Goal: the strain along [100] under uniaxial stress where CaGa2S4 (Cccm)'s uniaxial stress comes to 1.9 GPa, within 0.2 GPa. Calculations are done with PBEsol in VASP 6.6.1. The available settings are -1.5, -0.75, +0.75 and +1.5 %, and no others.

We begin at −0.75 % and get −0.9 GPa. So far the value is too low. Since more stretching needs more tensile stress, we move to +0.75 %. The result is 0.9 GPa. From the last two runs, a straight line puts the target at about +1.58 %. The nearest setting is +1.5 %. There we get 1.8 GPa. The result is close enough to 1.9 GPa. The search ends after three runs.